Selection of a crystal by effective hole mass from crystals that contain aluminium

Which of 12 crystals that contain aluminium has an effective hole mass of 1.05 mₑ, within 0.04 mₑ? The effective hole mass is calculated with PBE in GPAW 26.7.0, one candidate at a time. Earlier calculations give the minimum direct gap of each candidate:

\begin{tabular}{lr}
\hline
candidate & minimum direct gap (eV) \\
\hline
InAlN2 (P4/mmm) & 2.12 \\
AlAs (zinc blende) & 1.75 \\
AlInP2 (R3m) & 1.45 \\
NbAlSn2O6 (P4/mmm) & 0.60 \\
Ca2TaAlO6 (P4/mmm) & 2.32 \\
AlBiSe3 (R3c) & 1.09 \\
Al2InP3 (P3m1) & 1.75 \\
NbAlO4 (I4\_1/a) & 3.04 \\
Al2CuAuO4 (P-6m2) & 2.08 \\
CaHfAl2O6 (Imm2) & 4.18 \\
AlIn2As2P (I-4m2) & 0.47 \\
ScAl2InN4 (P4mm) & 0.86 \\
\hline
\end{tabular}

Previous results on crystals that contain aluminium indicate that the effective hole mass is mostly larger when the minimum direct gap is larger. This trend directs the search. Run 1: ScAl2InN4, with an effective hole mass of 0.56 mₑ. Since the value is below the target, the search moves to a larger minimum direct gap. InAlN2, at 2.12 eV, yields 0.42 mₑ. InAlN2 moved the value away from the target. The minimum direct gap is therefore not the only factor, and the search continues. Since the value is below the target, the search moves to a larger minimum direct gap. NbAlO4, at 3.04 eV, yields 1.05 mₑ. The crystal meets the criterion, so no further candidate is needed. Total: three runs.